For InN (zinc blende), the share of N replaced by As is sought at which its lattice parameter a comes to 6.16 Å, within 0.06 Å, by means of PBE calculations performed with VASP. Calculations are available only at 0, 25, 50, 75 and 100 %, so the answer can be given only in terms of these settings.

A first calculation at 75 % gives a value of 5.90 Å. The value lies below the target, but one run alone cannot show which way to go, and a second run at 25 % therefore follows. It gives 5.33 Å. From a straight line through the last two results, the target should be reached at about 98 %, and the run at the nearest available setting, 100 %, yields 6.19 Å. No further calculation is required, as this result already lies within the tolerance.